The longitudinal speed of sound of crystals of space group P4/m and the choice of one crystal to match a target

Out of 8 crystals of space group P4/m, the aim was to find one with a longitudinal speed of sound of 7.031 km/s, allowing 0.080 km/s. Candidates were calculated one after another with SevenNet-l3i5 in SevenNet 0.13.0.

The mean nearest-neighbour distance of each candidate was already known from earlier calculations and is listed below.

| candidate | mean nearest-neighbour distance (Å) |
|---|---|
| Li2NbVO6 | 1.9986 |
| Na2TaNbO6 | 2.1080 |
| Cr4FeCoB4 | 2.0352 |
| Li2TaNbO6 | 2.0718 |
| Sr2HfSnO6 | 2.1934 |
| Fe2CoNi2 | 2.4657 |
| Li2NbSbO6 | 2.0689 |
| Li2NbBiO6 | 2.0991 |

The choice was guided by earlier results for crystals of space group P4/m: among them, a larger mean nearest-neighbour distance mostly came with a lower longitudinal speed of sound.

The search started with Fe2CoNi2. Its longitudinal speed of sound was 5.863 km/s. The value lay below the target, so the search moved to a smaller mean nearest-neighbour distance. For Sr2HfSnO6, with 2.1934 Å, the calculation gave 6.312 km/s. Since the value was below the target, the search moved to a smaller mean nearest-neighbour distance with Li2TaNbO6, at 2.0718 Å, which gave 7.005 km/s. This crystal met the target within the tolerance, and the search ended after three runs.